Our task is to find a crystal. It should have a mean nearest-neighbour distance of 2.53 Å, within 0.02 Å. The candidates are 11 crystals that contain gallium, and we calculate them one by one with PBE in ABINIT 10.8.3. We already know the mean atomic mass of each candidate. They are shown in the table below.

```
candidate           mean atomic mass (u)
AlGa2SbAs2 (P3m1)                     73
Al2GaP3 (P3m1)                        36
Al2GaN3 (P3m1)                        28
AlGa5N6 (P31m)                        38
Ga5InAsP5 (P3m1)                      58
Al3Ga2InAs6 (P31m)                    65
Al2GaAs3 (P3m1)                       58
Ga2InN3 (Imm2)                        49
AlGaIn2O6 (R3)                        42
Li3Al2GaO6 (P31m)                     20
LiGaO2 (P4/mmm)                       27
```

Earlier work on crystals that contain gallium gives us a hint. If the mean atomic mass is higher, the mean nearest-neighbour distance is mostly larger as well. We follow this hint when choosing.

1. Our first choice is AlGa5N6. For it we obtain 1.94 Å.
2. The result is below what we want. We turn to AlGa2SbAs2, which has a higher mean atomic mass of 73 u. Its calculation gives 2.52 Å.

This crystal is the one we wanted. The search ends after two runs.